Target: a mean nearest-neighbour distance of 2.9944 Å for BiSbTe2Se (R3m), within 0.0020 Å. I vary the share of Se replaced by S and calculate with MACE-MPA-0+D3(BJ), using MACE. Only 0, 33.3, 66.7 and 100 % can be computed, so I stay with those.

I begin with 0 % and get 3.0171 Å. I started at one end of the available settings and the value was too high. Every remaining setting lies on one side. With 66.7 % the value is 2.9795 Å. A straight line through the last two runs reaches the target at about 40 %. The nearest setting available is 33.3 %, which gives 2.9958 Å. That meets the target of 2.9944 Å, and I end the search.